Which of 11 crystals that contain indium has a maximum zone-centre phonon frequency without LO shift of 719.5 cm⁻¹, within 20.0 cm⁻¹? Candidates are calculated one at a time, using PET-MAD-S 1.6 in UPET.

The table lists the bulk modulus for each candidate. The values come from earlier calculations.

```
candidate          bulk modulus (GPa)
InTlPN (R3m)                       81
In4Sb3P (Pmm2)                     47
InCu4Sn (F-43m)                    96
VInPb2O6 (P4/mmm)                 158
LiInS2 (P3m1)                      37
YSc2In2N5 (R3m)                   181
GaInSbP (Pmm2)                     55
In2CuAu (P-3m1)                    77
AlGaIn4N6 (Cm)                    156
GaIn6Sb7 (R3m)                     44
ScAl2InN4 (Pm)                    169
```

The choice is guided by earlier results for crystals that contain indium. There, a higher bulk modulus usually means a higher maximum zone-centre phonon frequency without LO shift.

1. Candidate one is InCu4Sn. Result: 270.5 cm⁻¹.
2. The result falls short of the target. So the search moves to a higher bulk modulus, picking ScAl2InN4 (169 GPa). The result is 724.8 cm⁻¹.

This crystal meets the target of 719.5 cm⁻¹. The search stops.